Which biaxial strain in the (0001) plane gives Zn2SeS (P3m1) a volume per atom of 22.478 Å³, within 0.040 Å³? To find out, we ran MACE-MPA-0 calculations in MACE at several settings. The available settings for this search are 0, +0.75, +1.5 and +2.25 %, so the answer has to be taken from these alone.

At 0 %, the starting point, the result is 22.007 Å³. Because stretching a crystal usually gives it more volume, a result that is too low tells us which side of the range to try next. We therefore choose +1.5 % and obtain 22.483 Å³. This lies within the tolerance, which completes the search. If the runs are interpolated, 22.478 Å³ itself corresponds to roughly +1.484 %.